## Screening crystals of three elements for a chosen value of density

Among 11 crystals of three elements, I searched for one with a density of 2.70 g/cm³, to within 0.30 g/cm³, calculating candidates one by one with PBE in CP2K 2026.2. Below are the candidates with their known mean atomic mass.

| candidate | mean atomic mass (u) |
|---|---|
| LaLuS2 (P4/mmm) | 94.5 |
| Ta2NbCo9 (P4/mmm) | 82.1 |
| MgCu2Te2 (P-4m2) | 81.3 |
| GaAuSi (half-Heusler) | 98.3 |
| Lu3ScOs8 (P3m1) | 174.3 |
| Ge2SiN4 (Cc) | 32.8 |
| SrIn2Si2 (I4/mmm) | 74.7 |
| LiMg2Ge (F-43m) | 32.0 |
| Cd4SeS3 (Pm) | 78.1 |
| AlIn2N3 (I-4m2) | 49.8 |
| NbAg3S4 (P-43m) | 68.1 |

I rely on a trend seen in earlier results for crystals of three elements: those with a higher mean atomic mass mostly have a higher density.

The first run, on GaAuSi, gives 8.64 g/cm³.

The result is too high. Next is Ge2SiN4, whose mean atomic mass is lower at 32.8 u, and it gives 4.92 g/cm³.

Too high, so I move to a lower mean atomic mass and pick LiMg2Ge (32.0 u). The result is 2.77 g/cm³.

So this is the one, found after three runs.